The search covers 14 crystals of space group C2/m that contain oxygen. The goal is a minimum direct gap of 1.739 eV, within 0.100 eV. Each candidate is calculated in turn with PBEsol in VASP 6.6.1. The candidates and their formation energies from earlier calculations are listed in the table.

```
candidate,formation energy (eV/atom)
Y2O3,-3.6706
LaAgW2O8,-2.3058
ScAlSb2O6,-2.1215
Mg3CdO4,-2.3295
Mg4ZrGeO8,-2.7122
NaCo2AgO4,-1.0240
Sr2TaBiO6,-2.6374
NaCu7O4,-0.5299
Na2ZnSnO4,-1.7066
HfTiSn2O8,-2.5695
NaLiAl2O4,-2.7062
TlCu7O4,-0.4259
Mg2Sb2O7,-1.8904
Zr3Ti2O10,-3.2670
```

For crystals of space group C2/m that contain oxygen, earlier results link formation energy and minimum direct gap. A higher formation energy usually comes with a smaller minimum direct gap. The next candidate is chosen on this basis. The first calculation, for TlCu7O4, gives 0.522 eV. The result is below the target, so a crystal with a lower formation energy comes next. This is NaCo2AgO4, with -1.0240 eV/atom. Its result is 0.437 eV. NaCo2AgO4 moved the result the wrong way despite its formation energy. The formation energy does not decide everything. The search continues. Since the result is too low, we chose Mg2Sb2O7, whose formation energy is lower at -1.8904 eV/atom, and obtained 2.376 eV. Joining the last two results with a straight line gives a target formation energy of about -1.6058 eV/atom. Next is Na2ZnSnO4, the closest left at -1.7066 eV/atom. It gives 1.685 eV. This is the crystal sought. The search took four runs.